### Picking a crystal by its formation energy from crystals that contain titanium

Using PBEsol in Quantum ESPRESSO 7.5, I calculate the formation energy of 12 crystals that contain titanium one by one until one comes to -0.65 eV/atom, within 0.06 eV/atom.

Earlier calculations give the mean nearest-neighbour distance for each candidate, as listed here.

| candidate | structure | mean nearest-neighbour distance (Å) |
|---|---|---|
| ScTiN2 | P-3m1 | 2.15 |
| ZrHfTi4N6 | P3m1 | 2.14 |
| HfTi2Nb2N5 | R3m | 2.16 |
| Ti4WC2N3 | R3m | 2.12 |
| Ti2AsC | R-3m | 2.27 |
| Sr2Ti2Sb2OF2 | I4/mmm | 2.40 |
| ZrTi2NbSi6Ge2 | C2 | 2.57 |
| TiCuPtRu | Pmmm | 2.60 |
| TiNb4VN6 | Pmm2 | 2.13 |
| HfTi2N3 | I4/mmm | 2.09 |
| TiW4 | R-3m | 2.70 |
| TiIn3O6 | R3 | 2.05 |

For crystals that contain titanium, a larger mean nearest-neighbour distance has mostly gone with a higher formation energy in earlier results, and this guides my choice.

Starting with TiNb4VN6, I find -1.32 eV/atom. This is too low, so I take a crystal with a larger mean nearest-neighbour distance next: Sr2Ti2Sb2OF2, whose mean nearest-neighbour distance is 2.40 Å. It gives -2.31 eV/atom. With Sr2Ti2Sb2OF2 I am further from the target than before, against the rule of thumb. Mean nearest-neighbour distance is not all that matters here, and I keep searching. I need a higher value, so I go to a crystal with a larger mean nearest-neighbour distance. For TiW4, with 2.70 Å, I get -0.11 eV/atom. I draw a straight line through the last two points and read off a mean nearest-neighbour distance of about 2.63 Å. Among those left, TiCuPtRu (2.60 Å) is nearest, and I get -0.49 eV/atom. From a linear estimate through the last two results, I expect the target near a mean nearest-neighbour distance of 2.56 Å. The closest remaining candidate is ZrTi2NbSi6Ge2, at 2.57 Å. It yields -0.61 eV/atom. So this crystal is the one I wanted, and I stop here.